We search 9 crystals that contain arsenic for a crystal whose effective hole mass is 0.104 mₑ to within 0.006 mₑ. Each candidate is calculated separately with RPBE, using SIESTA 5.4.2. The atomic positions and cell shapes had already been relaxed with PBE, not with the method used for these calculations. For each candidate, the band gap is available from earlier calculations:

```
candidate	band gap (eV)
In5AsP4 (Imm2)	0.5
Al2In4As3P3 (P3m1)	0.6
Al2In2AsP3 (R3m)	1.5
Al5As4P (Imm2)	1.6
Ga10SbAsP8 (Pm)	0.5
Al2AsP (Pm)	1.4
Al4GaAs5 (Imm2)	1.6
Ga2In3As2P3 (Imm2)	0.4
Al2Ga4As3P3 (P3m1)	1.0
```

The choice is guided by earlier results for crystals that contain arsenic, in which a larger band gap mostly goes with a larger effective hole mass.

We start with Al2AsP, which gives 0.292 mₑ.

The result lies above the target, so we pick Ga2In3As2P3, whose band gap of 0.4 eV is smaller. Its result is 0.090 mₑ.

This is too low, so we move to a crystal with a larger band gap: In5AsP4, with 0.5 eV. It gives 0.104 mₑ.

That is within the tolerance, so the search ends with this crystal.